Adjusting biaxial strain in the (0001) plane to set the maximum atomic spin moment of Mn2Te3 (R-3c)

The question was at which biaxial strain in the (0001) plane the maximum atomic spin moment of Mn2Te3 (R-3c) reached 2.869 μB, within 0.010 μB. It was answered with PBEsol calculations in GPAW with local orbitals. Runs were available for -1.6, -0.8, 0, +0.8 and +1.6 %, and only for these.

A first run was made at -0.8 %. It gave 2.739 μB. A second run was made at -1.6 %, because the value was too low and one run did not show the direction. This run gave 2.677 μB. From the last two runs, a linear estimate placed the target near +0.88 %. Since +0.8 % was the closest available setting, it was used, giving 2.873 μB. The search ended here, since the result was within the tolerance.